Which pressure puts the density of Si7SnC8 (Cm) where I want it

I am searching for the pressure that brings the density of Si7SnC8 (Cm) to 4.077 g/cm³, within 0.008 g/cm³. Each run is a PET-OMat-S+D3(BJ) calculation in UPET 0.3.1. I can only run the calculations at 0, 3, 6 and 9 GPa.

Starting at 0 GPa, I get 3.911 g/cm³. So far the result is too low. I know that pressure raises the density, so the next setting to try was 6 GPa. It gave 4.022 g/cm³. The last two runs, joined by a straight line, point to about 9.0 GPa. The closest I can take is 9 GPa, which gives 4.075 g/cm³. That meets the target: 9 GPa gives 4.075 g/cm³, after three runs in total.